# Pressure as a control on the band gap of BaCaHfTiO6 (I-4)

The aim is to find the pressure at which BaCaHfTiO6 (I-4) attains a band gap of 2.911 eV, to within 0.009 eV. Calculations with LDA in Quantum ESPRESSO provide the answer. Runs are available at 0, 2.5, 5, 7.5 and 10 GPa and at no other settings.

Starting at 0 GPa, we find 2.817 eV. With the first run at the edge of the range and its value too low, every remaining candidate lies on one side. The search turns to 2.5 GPa and obtains 2.865 eV. The two most recent runs define a straight line that meets the target at about 4.9 GPa. The run at 5 GPa, the nearest available setting, gives 2.910 eV. This is within the tolerance of the target value, so the search ends.